This report covers a search for the strain along [11-20] under uniaxial stress that gives SiC (R-3m) a uniaxial stress of 3.582 GPa within 0.700 GPa, based on PBE calculations in the unnamed plane-wave code. Calculations are restricted to the settings -1.6, -0.8, +0.8 and +1.6 %.

At -0.8 %, the first calculation yields -3.519 GPa. Status: the value is too low. It is known that more stretching needs more tensile stress. Setting +0.8 % lies on the side this indicates, and its result is 3.407 GPa. This agrees with the target within tolerance, which ends the search.